Screening films with (0001) faces for a target surface energy

Search among 10 films with (0001) faces for a surface energy of 2.44 J/m², tolerance 0.09 J/m². Method: PBEsol in VASP, one candidate per run.

Earlier runs already give the mean nearest-neighbour distance for all candidates. See the table.

| candidate | crystal structure | film | mean nearest-neighbour distance (Å) |
|---|---|---|---|
| Li3Bi(0001) | P6_3/mmc | 8.5 Å | 2.706 |
| Ti3Pb(0001) | P6_3/mmc | 9.5 Å | 2.783 |
| Li2MgPb(0001) | P6_3/mmc | 4.3 Å | 2.769 |
| Gd2O3(0001) | R-3c | 10.1 Å | 2.195 |
| GaP(0001) | R-3m | 12.7 Å | 2.319 |
| Ru3W(0001) | P6_3/mmc | 8.6 Å | 2.554 |
| SiO2(0001) | P3_221 | 5.4 Å | 1.578 |
| Pt2Sn3(0001) | P6_3/mmc | 6.5 Å | 2.696 |
| Fe3Ni2(0001) | R-3m | 12.1 Å | 2.344 |
| EuMg2Bi2(0001) | P-3m1 | 15.3 Å | 2.958 |

In earlier results for films with (0001) faces, mean nearest-neighbour distance and surface energy mostly move in opposite directions. A larger mean nearest-neighbour distance points to a lower surface energy. The next candidate is picked on that basis.

Li2MgPb(0001) is calculated first and gives 0.42 J/m². Too low, so we look for a smaller mean nearest-neighbour distance. Gd2O3(0001) has 2.195 Å. It gives 1.37 J/m². Too low. Next is a crystal with a smaller mean nearest-neighbour distance: SiO2(0001), at 1.578 Å. It gives 2.40 J/m². The target was 2.44 J/m². This crystal meets it, so the search stops.